The target is a volume per atom of 18.665 Å³ for CuAg11Sn4 (Fmm2), within 0.050 Å³. To find the biaxial strain in the (010) plane that gives it, runs with PBE in the unnamed code were made. Calculations can only be run at -3, -1.5, 0, +1.5 and +3 %.

Starting at +1.5 %, the calculation yields 19.358 Å³.

It is known that stretching a crystal usually gives it more volume. As the current value is too high, the next setting is 0 %, and it gives 19.057 Å³.

A straight line through the last two runs reaches the target at about −2.0 %. The nearest available setting is −1.5 %, which gives 18.848 Å³.

According to a straight line through the last two runs, about −2.8 % should meet the target. The run at −3 %, the closest setting, gives 18.670 Å³.

This lies within the tolerance, and the search ends here.